At which biaxial strain in the (010) plane does the volume per atom of Ti3Al6CuPt2 (Imm2) reach 14.835 Å³, within 0.020 Å³? We answer this with LDA calculations in VASP. The calculations are limited to a fixed set of settings, namely 0, +1, +2 and +3 %.

The search begins at 0 %, with a result of 14.542 Å³. It is well established that stretching a crystal usually gives it more volume. With the current value too low, the sensible next choice is +2 %, and it yields 14.849 Å³. With the result inside the tolerance around the target of 14.835 Å³, the search is complete. By interpolation between the runs, 14.835 Å³ itself corresponds to about +1.91 %.